# Which of the crystals that contain lanthanum has the wanted effective electron mass

Goal: among 11 crystals that contain lanthanum, one with an effective electron mass of 0.360 mₑ, within 0.030 mₑ. The effective electron mass is calculated per candidate with WC in SIESTA. Earlier calculations give the band gap for every candidate. These values are collected in the following table.

```json
[
  {"candidate": "LaLuO3", "structure": "P3m1", "band gap (eV)": 3.99},
  {"candidate": "LaYAl2O6", "structure": "Imm2", "band gap (eV)": 4.06},
  {"candidate": "LaScAl2O6", "structure": "Imm2", "band gap (eV)": 3.67},
  {"candidate": "KLaTi2O6", "structure": "Fm-3m", "band gap (eV)": 1.72},
  {"candidate": "La2ScAlO6", "structure": "C2/m", "band gap (eV)": 3.90},
  {"candidate": "Ba2LaPO6", "structure": "Fm-3m", "band gap (eV)": 4.28},
  {"candidate": "NaLaGe2O6", "structure": "I-42m", "band gap (eV)": 1.03},
  {"candidate": "Ba2LaAsO6", "structure": "Fm-3m", "band gap (eV)": 3.26},
  {"candidate": "KLaSn2O6", "structure": "P4/mmm", "band gap (eV)": 0.92},
  {"candidate": "LaAlO3", "structure": "cubic perovskite", "band gap (eV)": 3.42},
  {"candidate": "LaScO3", "structure": "P3m1", "band gap (eV)": 3.53}
]
```

Among crystals that contain lanthanum, a larger band gap has mostly gone with a larger effective electron mass in earlier results. The search uses this to choose candidates. The first candidate is KLaTi2O6. Its effective electron mass comes out as 0.536 mₑ. This is too high, so the next candidate has a smaller band gap: NaLaGe2O6, with 1.03 eV. It gives 0.348 mₑ. With this result the target of 0.360 mₑ is met, and the search among the crystals is complete.